At which pressure does the band gap of InBr (Cmcm) come to 0.471 eV, within 0.040 eV? The question was answered with r2SCAN calculations carried out in VASP 6.6.1. Runs are available at 0, 1.5, 3 and 4.5 GPa and at no other settings, which means the setting in question can only be one of these.

Starting at 0 GPa, the calculation gives 1.268 eV.

With the first run placed at an extreme setting and its result too high, the remaining choices all lay on one side of it. The search therefore continued with 1.5 GPa, and the result there was 0.896 eV.

A linear estimate from the last two results places the target near 3.2 GPa. The closest setting available is 3 GPa, where the value is 0.647 eV.

A straight line through the last two runs reaches the target at about 4.1 GPa, so the nearest available setting, 4.5 GPa, is taken next and gives 0.473 eV.

That is close enough to 0.471 eV to fall within the tolerance, and no further runs were needed.